The aim is to identify, among 8 crystals that contain rhodium, one with a density of 20.02 g/cm³ within 0.30 g/cm³. The candidates are calculated one after the other with r2SCAN in the unnamed code.

Values of the mean atomic mass, known beforehand for every candidate, are collected in the following table.

| candidate | structure | mean atomic mass (u) |
|---|---|---|
| Al3Ni2Rh | P-3m1 | 50.21 |
| MnInNiRh | Pmmm | 82.84 |
| RhIrMo6 | Pm-3 | 108.85 |
| AgRhIr2 | P3m1 | 148.81 |
| PdRh7Mo | Imm2 | 102.53 |
| CuRhMo2 | P4mm | 89.59 |
| Rh5Mo | P-62m | 101.75 |
| Pt5Rh | P4/mmm | 179.72 |

Among crystals that contain rhodium, earlier results indicate that the density is mostly higher where the mean atomic mass is higher. The candidates are selected with this in mind.

1. The calculation is first performed for MnInNiRh, yielding a density of 9.39 g/cm³.
2. To raise the result, a crystal with a higher mean atomic mass is required, and Pt5Rh, with 179.72 u, is selected. It gives 19.86 g/cm³.

This crystal is therefore the one that was sought, and the search ends.